The task: find the shear strain between [110] and [001] at which MgO (rock salt) has a band gap of 4.462 eV, to within 0.009 eV. Each run is a PBEsol calculation in ABINIT. The choice is limited to 0, +1.5, +3 and +4.5 %, the only settings at which runs can be made.

A first run at 0 % gives 4.651 eV. The first result, taken at an end of the range, was too high. That leaves settings on one side only, so we go on with +1.5 %, which yields 4.592 eV. Draw a straight line through the last two results: it hits the target near +4.8 %. The nearest setting we can use is +4.5 %, and it gives 4.461 eV. That is close enough to 4.462 eV, so we stop.

Here are all the runs from this text, in the order they were carried out.

| strain (%) | band gap (eV) |
|---|---|
| 0 | 4.651 |
| 1.5 | 4.592 |
| 4.5 | 4.461 |